## Finding the share of Ge replaced by Si that gives Ge2Pb (P-6m2) a chosen density

Which share of Ge replaced by Si gives Ge2Pb (P-6m2) a density of 6.36 g/cm³, within 0.05 g/cm³? We answer this with PBE calculations in VASP 6.6.1. The answer has to come from a fixed set of settings, because runs are possible only at 0, 12.5, 62.5, 75 and 100 %.

Our first setting is 75 %. It gives 5.72 g/cm³. The value lies below the target. A single run gives no direction, so we add a second run at 62.5 %, which gives 5.87 g/cm³. A linear estimate from the last two runs points to about 22 %. We run at 12.5 %, the closest setting we have, and get 6.39 g/cm³. The result matches 6.36 g/cm³ within the tolerance, which ends the search.